We're looking among 13 boron-doped crystals for one with a change in volume per atom of −2.016 %, give or take 0.200 %. Each candidate is calculated with MACE-MPA-0 in MACE, one after the other. From earlier calculations, we already know the distance to the site's neighbours of each candidate:

| candidate | crystal structure | defect | mean distance to neighbours (Å) |
|---|---|---|---|
| Zn4Si3GeN8 | P-4 | B-doped, cell of 32 atoms | 1.69 |
| NbC | rock salt | B-doped, cell of 32 atoms | 2.29 |
| Hf4CN3 | Cmmm | B-doped, cell of 32 atoms | 2.31 |
| ZnAlGaS4 | I-4 | B-doped, cell of 35 atoms | 1.98 |
| Si2GeN4 | Cc | B-doped, cell of 28 atoms | 1.62 |
| W2MoN3 | P-6m2 | B-doped, cell of 24 atoms | 2.16 |
| ZrHfTiN3 | P3m1 | B-doped, cell of 24 atoms | 2.30 |
| SiC | Cm | B-doped, cell of 32 atoms | 1.75 |
| Si5GeC4 | Cm | B-doped, cell of 30 atoms | 1.95 |
| Hf2CN | C2/m | B-doped, cell of 32 atoms | 2.32 |
| Si3GeC | Cm | B-doped, cell of 30 atoms | 2.02 |
| Ti4CN | I-4m2 | B-doped, cell of 30 atoms | 2.15 |
| NbMnC | Pnc2 | B-doped, cell of 24 atoms | 2.17 |

So for boron-doped crystals, the earlier results suggest a rule: when the distance to the site's neighbours is larger, the change in volume per atom is mostly larger too. We use that to pick candidates.

First we calculate B-doped NbMnC. The result is 0.465 %.

The value is above the target, so we move to B-doped Si5GeC4, with its smaller distance to the site's neighbours of 1.95 Å. It gives 0.980 %.

Against what the rule of thumb suggests, B-doped Si5GeC4 takes us further from the target, which shows the distance to the site's neighbours isn't the whole story. Since that's too high, we look for a smaller distance to the site's neighbours. For B-doped Si2GeN4 the distance to the site's neighbours is 1.62 Å, and the result is −2.869 %.

If we draw a straight line through the last two points, the target sits at a distance to the site's neighbours near 1.69 Å. The closest remaining candidate is B-doped Zn4Si3GeN8, at 1.69 Å, which gives −3.680 %.

The rule of thumb doesn't hold for B-doped Zn4Si3GeN8: the result got further from the target, so other things matter besides the distance to the site's neighbours. Since that's too low, we look for a larger distance to the site's neighbours. For B-doped SiC the distance to the site's neighbours is 1.75 Å, and the result is −2.082 %.

This is close enough to the target of −2.016 %, so the search can stop with this crystal.